## The share of Ag replaced by Li that gives MgAg2C2O6 (R-3) a chosen density

For MgAg2C2O6 (R-3), the aim is to locate the share of Ag replaced by Li at which the density equals 3.85 g/cm³ within 0.10 g/cm³. The runs below were done with PBEsol in VASP. Calculations for this entry are available only at 0, 25, 50, 75 and 100 %.

At 0 %, the starting point, the calculation yields 4.99 g/cm³. Too high at the extreme setting, so the next run moves inward. At 50 % the result is 3.81 g/cm³. The result lies within the allowed deviation from the target, so the search ends after two runs.